The aim is to find the strain along [1-100] under uniaxial stress at which IrSn (NiAs type) has a density of 12.658 g/cm³, to within 0.008 g/cm³. Each run uses PBE in CP2K. Results can be obtained at 0, +1.5, +3 and +4.5 %, but not at intermediate settings.

The first run, at 0 %, gives 12.715 g/cm³. It is established that stretching a crystal usually lowers its density. With the value so far too high, the search continues at +3 %. The result is 12.610 g/cm³.

The last two runs, joined by a straight line, meet the target near +1.6 %. Of the available settings, +1.5 % is closest. It gives 12.661 g/cm³. The target was 12.658 g/cm³. This result is within the tolerance, so no further run is needed.